The aim is to identify, among 12 films that contain antimony, a crystal whose electron affinity is 4.518 eV to within 0.050 eV. Candidates are calculated one after another with PBE+D3 using CP2K 2026.2. The geometries used here were obtained from an earlier relaxation with PBE.

The table below lists, for each candidate, the band gap obtained in earlier calculations.

| candidate | crystal structure | film | band gap (eV) |
|---|---|---|---|
| InAlSb2(11-20) | R3m | 6.8 Å | 0.18 |
| CdSnSbP(11-20) | R3m | 4.4 Å | 0.98 |
| Ga2SbP(11-20) | P3m1 | 4.1 Å | 1.55 |
| CuSbS2(010) | Pnma | 5.7 Å | 0.84 |
| Al5Ga5In5Sb6As9(010) | – | 10 Å, Sb at the surface | 0.28 |
| Al2GaSb3(11-20) | P3m1 | 8.8 Å | 0.76 |
| Sb4Te3Se3(110) | C2/m | 7.0 Å | 0.85 |
| GaInSb2(11-20) | R3m | 11.4 Å | 0.47 |
| Al3Ga3Sb3As2P(10-10) | P31m | 6.3 Å | 0.40 |
| Ga5SbAs2P2(11-20) | R3m | 8.1 Å | 1.01 |
| Na3Li3Sb2(11-20) | P3m1 | 7.6 Å | 0.67 |
| Na2BiSbO4(100) | C2 | 5.9 Å | 2.07 |

For films that contain antimony, earlier results indicate that band gap and electron affinity mostly move in opposite directions. Candidates with a larger band gap are therefore expected to have a smaller electron affinity. Al2GaSb3(11-20) is taken first. Its electron affinity comes out as 3.990 eV. Too low, so the search moves to a smaller band gap. InAlSb2(11-20), with 0.18 eV, gives 4.562 eV. After two runs, InAlSb2(11-20) is found to meet the target, with 4.562 eV.